Calculations with PBEsol in PySCF are used to answer one question: at which biaxial strain in the (0001) plane does BaCd2P2 (P-3m1) reach a band gap of 0.437 eV, within 0.005 eV? Before these calculations, each structure had been relaxed with PBE. Not every setting can be computed. The runs are limited to -0.8, 0, +0.8 and +1.6 %.

Our first run is at 0 %. It yields 0.527 eV. That is too high. One run does not show which way to go, so a second run follows at -0.8 %. It gives 0.540 eV. We moved in the wrong direction. So the next run goes to the other side, to +0.8 %, which gives 0.503 eV. We moved in the right direction, but not far enough. So we continue to +1.6 %, which gives 0.439 eV. We are now within the tolerance, and the search is complete.